Screening of crystals that contain zirconium by density of states near the Fermi level

The question is which of 12 crystals that contain zirconium has a density of states near the Fermi level of 0.87 states/eV per atom, within 0.02 states/eV per atom. Candidates were calculated one after another with LDA using VASP.

The mean nearest-neighbour distance of each candidate, as known from earlier calculations, is listed in the following table.

```
candidate           mean nearest-neighbour distance (Å)
Ba6ZrSnO2 (P4/mmm)                                 2.89
ZrTi2MoSi4 (Pmm2)                                  2.56
Zr2MoC2N (P3m1)                                    2.22
ZrRh3 (Cu3Au type)                                 2.74
ZrTi3Si4 (Pm)                                      2.48
ZrTiSi4 (Amm2)                                     2.51
Zr2TeSeS2 (P3m1)                                   2.65
ZrZnIr4 (F-43m)                                    2.70
Zr2NiPtSi4 (Pm)                                    2.42
ZrTi3Ge2 (I4mm)                                    2.65
Zr2TiWSi4 (Pm)                                     2.51
ZrTe (NiAs type)                                   2.88
```

The selection was guided by earlier results for crystals that contain zirconium, in which a larger mean nearest-neighbour distance is mostly accompanied by a higher density of states near the Fermi level. The calculation for Zr2NiPtSi4, taken first, gave 0.35 states/eV per atom. This result is too low, so a candidate with a larger mean nearest-neighbour distance was taken next: ZrZnIr4, with a mean nearest-neighbour distance of 2.70 Å. It gave 0.79 states/eV per atom. A straight line through the last two results places the target at a mean nearest-neighbour distance of about 2.75 Å. Of the remaining candidates, ZrRh3 comes nearest (2.74 Å), and it gave 0.87 states/eV per atom. The result matches the target of 0.87 states/eV per atom, and the search among the crystals was ended.